We want the strain along [001] under uniaxial stress at which TiAlRu (Amm2) has a density of 6.376 g/cm³, give or take 0.007 g/cm³. I used r2SCAN in VASP to find it. I can only run it at -3, -1.5, 0, +1.5 and +3 %.

At 0 %, the first result is 6.345 g/cm³. The current value is too low. The relevant fact here is that stretching a crystal usually lowers its density. Following it, the next setting is −3 %. That run gives 6.413 g/cm³. A linear estimate through the last two runs points to about −1.4 %. −1.5 % is the nearest setting available, and it gives 6.379 g/cm³. This is close enough to 6.376 g/cm³. The search ends after three runs.